The biaxial strain in the (0001) plane at which the strain normal to the plane of ZrCo6SiGe5 (P6mm) reaches −1.5 %, within 0.2 %, is sought here by calculations with LAK in VASP 6.6.1. The settings considered here are restricted to -3, -1.5, +1.5 and +3 %.

The search is begun at −1.5 %, where 0.8 % is found.

It is known that a crystal that is stretched in a plane usually gets thinner across it. With the current value too high, the calculation was therefore repeated at +3 %, which yielded −1.5 %.

With this value, the target of −1.5 % is met within the tolerance, so the search was ended after two runs.